The question is which biaxial strain in the (10-10) plane gives Ta2NbN3 (R32) a volume per atom of 10.543 Å³, with a tolerance of 0.020 Å³. Runs with PBEsol in SIESTA 5.4.2 settle it. Our calculations admit no settings other than -1.6, -0.8, 0, +0.8 and +1.6 %.

We start the search at 0 %, which gives 10.678 Å³. The value so far is too high. Since stretching a crystal usually gives it more volume, the next run moves to -1.6 %, which gives 10.440 Å³. The last two runs, joined by a straight line, point to roughly -0.91 %. We choose -0.8 %, the nearest available setting, and find 10.555 Å³. Here the result reaches the target of 10.543 Å³ within the tolerance, and the search ends.